The task is to pick out, from 12 crystals of space group P3m1, one that has a maximum zone-centre phonon frequency without LO shift of 574 cm⁻¹ within 20 cm⁻¹. We calculate the maximum zone-centre phonon frequency without LO shift for a single candidate at a time with MACE-MPA-0, run in MACE 0.3.16. Before we start, it helps to look at what earlier calculations tell us. The following table gives the mean nearest-neighbour distance for each candidate.

```json
[
  {"candidate": "AlCoAg", "mean nearest-neighbour distance (Å)": 2.5385},
  {"candidate": "Cd2AsCl", "mean nearest-neighbour distance (Å)": 2.6514},
  {"candidate": "MgCd2GeO4", "mean nearest-neighbour distance (Å)": 2.0507},
  {"candidate": "Ti2NbSiC4", "mean nearest-neighbour distance (Å)": 2.0059},
  {"candidate": "LaNdO3", "mean nearest-neighbour distance (Å)": 2.4152},
  {"candidate": "SiGeSn4O8", "mean nearest-neighbour distance (Å)": 1.9519},
  {"candidate": "NbRuMo", "mean nearest-neighbour distance (Å)": 2.7282},
  {"candidate": "VAlC2", "mean nearest-neighbour distance (Å)": 1.9336},
  {"candidate": "Si5GeC4", "mean nearest-neighbour distance (Å)": 1.9519},
  {"candidate": "Ag5Pd4Sn3", "mean nearest-neighbour distance (Å)": 2.8023},
  {"candidate": "AlRhIr", "mean nearest-neighbour distance (Å)": 2.5453},
  {"candidate": "ZrTiMo4N6", "mean nearest-neighbour distance (Å)": 2.1829}
]
```

We can let earlier results guide the search. Among crystals of space group P3m1, those with a larger mean nearest-neighbour distance have mostly shown a lower maximum zone-centre phonon frequency without LO shift.

The first candidate is NbRuMo, and the calculation gives a maximum zone-centre phonon frequency without LO shift of 210 cm⁻¹. Since the result is too low, the next candidate should have a smaller mean nearest-neighbour distance. ZrTiMo4N6, at 2.1829 Å, gives 574 cm⁻¹. That is close enough to 574 cm⁻¹, which makes this crystal the one we wanted. We needed two runs to find it.